Finding the biaxial strain in the (001) plane that gives GeO2 (rutile) the wanted volume per atom

Task: find the biaxial strain in the (001) plane at which the volume per atom of GeO2 (rutile) reaches 9.69 Å³, within 0.03 Å³. Each trial is a PBEsol calculation in VASP 6.6.1. You may choose from -2, -1, 0, +1 and +2 %, and no other settings are possible.

The first run, at -1 %, gives 9.30 Å³. So far the result is too low, and it is known that stretching a crystal usually gives it more volume. The search therefore continues with 0 % and obtains 9.43 Å³. From a linear estimate based on the last two runs, the target lies near +2.0 %. The closest setting we can use is +2 %, giving 9.69 Å³. That is close enough to 9.69 Å³ to lie within the tolerance, so the search stops after three runs.

The table below lists every run described above, in the order in which they were made.

| strain (%) | volume per atom (Å³) |
|---|---|
| -1 | 9.30 |
| 0 | 9.43 |
| 2 | 9.69 |